The task is to find, among 11 crystals of space group Pbam, a crystal with a volume per atom of 14.4 Å³, within 0.5 Å³. Candidates are calculated one after another with MACE-MPA-0 in MACE.

The candidates and their known mean atomic mass are as follows.

| candidate | mean atomic mass (u) |
|---|---|
| Ca2HfO4 | 46.1 |
| Zn2SiO4 | 31.8 |
| HfCd2O4 | 66.8 |
| Zn2SnO4 | 44.8 |
| KCO2 | 20.8 |
| Ca5Ga2As6 | 60.7 |
| Nb2Se5 | 83.0 |
| Ca2PbO4 | 50.2 |
| Ti3Rh5 | 82.3 |
| Sr2PbO4 | 63.8 |
| Sr2Mn2O5 | 40.6 |

Since earlier results for crystals of space group Pbam show that a higher mean atomic mass mostly comes with a larger volume per atom, the candidates are chosen with this in mind.

The calculation for HfCd2O4, the first candidate, yields 13.6 Å³.

Since the value lies below the target, Ti3Rh5 follows, with its higher mean atomic mass of 82.3 u. It yields 14.6 Å³.

With this value the target of 14.4 Å³ is met within the tolerance, and this crystal is taken as the one sought.